The question is which of 8 crystals of space group Cmmm has a degree of spin polarisation near the Fermi level of 69 %, within 1 %. The degree of spin polarisation near the Fermi level is calculated for one candidate at a time with rSCAN in VASP. The crystal structures had been relaxed with PBE beforehand.

The following table lists the candidates with their previously known mean atomic mass.

| candidate | mean atomic mass (u) |
|---|---|
| FeCoNi2 | 58 |
| FeCoPt2 | 126 |
| Co3Rh | 70 |
| FeCoPd2 | 82 |
| NbRuO4 | 43 |
| Fe3Co2Pd | 65 |
| TiTaO4 | 49 |
| VCrO4 | 28 |

Among crystals of space group Cmmm, earlier results indicate that a higher mean atomic mass mostly goes with a lower degree of spin polarisation near the Fermi level. The search uses this as a guide.

The first calculation concerns FeCoNi2. Its degree of spin polarisation near the Fermi level comes out at 60 %. This is below the target, so a crystal with a lower mean atomic mass is taken next. The choice is NbRuO4, whose mean atomic mass is 43 u, and it gives 69 %. The result matches the target of 69 % within the tolerance, so this crystal is the one sought, found after two runs.